Which of the crystals of space group R-3m that contain oxygen has the wanted density?

The task is to find, among 14 crystals of space group R-3m that contain oxygen, a crystal whose density is 4.9 g/cm³, to within 0.2 g/cm³. Each candidate is calculated in turn with SevenNet-0 in SevenNet.

The following table lists the candidates together with their mean atomic mass, which is already known.

```
candidate	mean atomic mass (u)
NaCu3O2	40.9
NaTiO2	25.7
Zn2Al3GaO8	29.2
HfNbO4	55.9
NdSiO	62.8
InCuO2	52.6
Mg3Zn2O5	28.4
AlInCu2O4	41.6
CaTa4Sn3O14	61.1
ScZn2Al3O8	27.5
Ba3Ta2O8	69.4
Zr4HfC2O3	61.5
Na2Sn2O3	47.3
Zr3Hf2O10	52.7
```

Earlier results for crystals of space group R-3m that contain oxygen show that those with a higher mean atomic mass mostly have a higher density, and this guides the choice of candidates.

1. The search starts with HfNbO4, which gives 8.6 g/cm³.
2. This is above the target. A lower mean atomic mass should help. NaTiO2 has a mean atomic mass of 25.7 u, and its result is 3.9 g/cm³.
3. A linear estimate from the two most recent results suggests a mean atomic mass of roughly 32.1 u. The closest candidate left is Zn2Al3GaO8, at 29.2 u, which yields 4.8 g/cm³.

Since the result lies within the tolerance of the target, this is the crystal we were searching for.